We want to find the pressure at which TiWO5 (I4mm) has a lattice parameter c of 9.0120 Å, give or take 0.0600 Å. To find it, we run PBEsol in Quantum ESPRESSO 7.5. We can only run the calculation at a fixed set of settings, namely 0, 4, 8, 12 and 16 GPa.

Our first setting is 16 GPa, and it gives 8.0694 Å. The current value is too low. It is known that pressure usually shortens the lattice parameters. Following that, the next setting is 12 GPa, with a result of 8.5058 Å. If we draw a straight line through the last two runs, it reaches the target at about 7.4 GPa. The nearest setting we can use is 8 GPa, and that gives 8.7907 Å. A linear estimate from the last two points puts the target near 4.9 GPa. So we go to 4 GPa, the closest available setting, and get 9.0113 Å. That is within the tolerance, so the search ends here, after four runs.